Finding the share of Si replaced by Ge that gives Si3N4 (P6_3/m) a chosen band gap

We seek the share of Si replaced by Ge at which Si3N4 (P6_3/m) has a band gap of 2.510 eV, within 0.080 eV. The calculations use LDA in CP2K 2026.2. The crystal structures were relaxed beforehand with PBEsol. We can run the calculation at 0, 33.3, 50, 83.3 and 100 %, and at no other setting.

The search begins at 0 %. This gives 4.055 eV.

An extreme setting was tried first. The value there is too high. Only one direction is left open. Setting 50 % is run next. It yields 3.485 eV.

The step helped, but not enough. We continue to 83.3 %. This gives 2.671 eV.

The direction was right, the step too short. We go on to 100 %. The value is 2.276 eV.

The target 2.510 eV lies between the results for 83.3 % and 100 %. No setting exists between these two. Neither result is within the tolerance. The best available is 83.3 %, giving 2.671 eV. A line through both results meets the target at roughly 90 %.

Each run described above appears once in the next table. The rows follow the order of the calculations.

| share replaced (%) | band gap (eV) |
|---|---|
| 0 | 4.055 |
| 50 | 3.485 |
| 83.3 | 2.671 |
| 100 | 2.276 |